### Locating a desired band gap among crystals of space group P-43m

To find a crystal among 12 crystals of space group P-43m with a band gap of 5.03 eV to within 0.20 eV, sequential MS2 calculations were carried out in GPAW.

The formation energy of each candidate, known from earlier calculations, is listed below.

\begin{tabular}{lr}
\hline
candidate & formation energy (eV/atom) \\
\hline
GaB3Sb4 & 0.3452 \\
Ga4C & 0.5311 \\
VCu3Te4 & -0.2261 \\
Al3GaP4 & -0.6821 \\
Na3LiCl4 & -1.8775 \\
Na3LiBr4 & -1.6554 \\
In4SbAs3 & -0.1827 \\
VCu3S4 & -0.5618 \\
GaB3P4 & -0.2505 \\
Na3LiI4 & -1.3867 \\
In3BP4 & -0.0918 \\
Ga4SbAs3 & -0.2650 \\
\hline
\end{tabular}

The selection relied on a trend observed earlier for crystals of space group P-43m: where the formation energy was higher, the band gap was mostly smaller. The first candidate was Al3GaP4, with a calculated band gap of 2.02 eV. As the result was too low, Na3LiCl4 followed, with a lower formation energy of −1.8775 eV/atom. It gave 5.67 eV. The last two results, joined by a straight line, pointed to a formation energy of about −1.6679 eV/atom. Among those left, Na3LiBr4 was closest at −1.6554 eV/atom, and it gave 4.97 eV. This value fell within the tolerance, so the crystal was accepted and the search was concluded.